Among 14 crystals of space group Cm, one with a volume per atom of 35.578 Å³ within 0.900 Å³ is sought. The calculations use PBEsol in VASP 6.6.1, one candidate at a time. Known values of mean atomic mass for the candidates are collected below.

| candidate | mean atomic mass (u) |
|---|---|
| KCl | 37.27 |
| Ge13Sn3 | 81.27 |
| BAsI6 | 105.89 |
| Ga3InN4 | 47.50 |
| Sc3Al5N8 | 23.86 |
| Zn2AsP3 | 49.77 |
| BaTiO3 | 46.64 |
| SnO | 67.35 |
| NiPdIrWMo | 127.42 |
| ScAl3N4 | 22.74 |
| Mg3BiSb | 80.73 |
| RbBr | 82.69 |
| Si7C | 26.08 |
| KTaO3 | 53.61 |

Earlier results for crystals of space group Cm show that those with a higher mean atomic mass mostly have a larger volume per atom. This guides the choice among the candidates.

1. Starting with BAsI6, the calculation gives 51.298 Å³.
2. Too high. Next is SnO, whose mean atomic mass of 67.35 u is lower, with a result of 18.375 Å³.
3. Joining the last two results by a straight line gives a mean atomic mass of about 87.49 u. RbBr, with 82.69 u, is nearest among those left and yields 35.122 Å³.

With this result the crystal that was looked for has been found.